For Sc2InN3 (Immm), the biaxial strain in the (001) plane is varied until the minimum direct gap reaches 1.457 eV, within 0.020 eV. Each value comes from PBE in Elk 10.4.9. All calculations start from structures relaxed with PBEsol. Runs are restricted to -2.4, -1.2, 0, +1.2 and +2.4 %, and no other settings can be requested.

The search begins at 0 %, with a result of 1.653 eV. Too high, but one run alone gives no direction. A second run at +2.4 % gives 1.793 eV. A straight line through the two latest runs hits the target near -3.4 %, so the next run is at -2.4 %. It gives 1.455 eV. With this result inside the tolerance, the search is complete.

For reference, the runs described above are listed here in order of execution.

| strain (%) | minimum direct gap (eV) |
|---|---|
| 0 | 1.653 |
| 2.4 | 1.793 |
| -2.4 | 1.455 |